At what biaxial strain in the (111) plane is the strain normal to the plane of NbCr2 (cubic Laves) equal to −2.3 %, within 0.2 %? We answer with PBEsol runs in SIESTA. The search is restricted to -2, -1, +1 and +2 %, since no other settings can be run.

We begin at +1 % and obtain −1.1 %.

Because a crystal that is stretched in a plane usually gets thinner across it, a result that is too high calls for +2 % next. It gives −2.2 %.

This lies within the tolerance, so the search ends after two runs.